Target: an estimated Vickers hardness of 13.6 GPa (within 0.5 GPa) among 8 crystals that contain nitrogen. Candidates are calculated one at a time with MACE-MPA-0 using MACE.

For each candidate, the bulk modulus is known from earlier calculations:

| candidate | structure | bulk modulus (GPa) |
|---|---|---|
| Al2Ga4P3N3 | Cm | 93 |
| Ga8As4P3N | R3m | 74 |
| AlN | zinc blende | 206 |
| Al5GaP3N3 | P3m1 | 117 |
| Al3P2N | Pm | 105 |
| Ge3N4 | I-43d | 180 |
| Ga3AsPN | P3m1 | 79 |
| Al2GaBN4 | Pmm2 | 213 |

Within crystals that contain nitrogen, earlier data link a higher bulk modulus with a higher estimated Vickers hardness in most cases. This guides the choice, and the rule is not applied beyond crystals that contain nitrogen.

The search begins with Ga8As4P3N, whose estimated Vickers hardness comes out at 5.5 GPa. Below target, so a higher bulk modulus is needed. Ge3N4, at 180 GPa, gives 13.6 GPa. This crystal is the one that was looked for. No further candidates are checked.